## Matching a required ionisation energy within a set of films with (10-10) faces

Using HSE06 in VASP, calculate the ionisation energy of 11 films with (10-10) faces one by one until one comes to 7.32 eV within 0.10 eV. Geometries: taken from a prior relaxation with PBE.

Earlier calculations already give the band gap of every candidate. Listed below.

| candidate | crystal structure | film | band gap (eV) |
|---|---|---|---|
| LiCl(10-10) | wurtzite | 6.8 Å | 7.1 |
| NaS(10-10) | P-62m | 11.1 Å | 1.5 |
| CuI(10-10) | wurtzite | 14.9 Å | 2.8 |
| Si5SnC6(10-10) | P31m | 14.3 Å | 2.6 |
| LiI(10-10) | wurtzite | 7.9 Å | 5.4 |
| AgHF2(10-10) | R-3m | 8.9 Å | 2.7 |
| ScAl3O6(10-10) | P-3m1 | 10.9 Å | 4.7 |
| Mg2TeSe(10-10) | – | 7 Å, Se at the surface | 2.3 |
| MgZnSe2(10-10) | P6_3mc | 3.6 Å | 3.5 |
| HfSiO4(10-10) | P6_3mc | 5.1 Å | 6.1 |
| PbS(10-10) | P6_3mc | 10.7 Å | 1.4 |

For films with (10-10) faces, a larger band gap has mostly gone with a higher ionisation energy in earlier results. This guides the choice here.

1. The first crystal calculated is LiCl(10-10), giving 8.57 eV.
2. Since the last result is too high, tried ScAl3O6(10-10) (a smaller band gap, 4.7 eV) and got 7.30 eV.

This is the crystal sought (target 7.32 eV). Search stopped after two runs.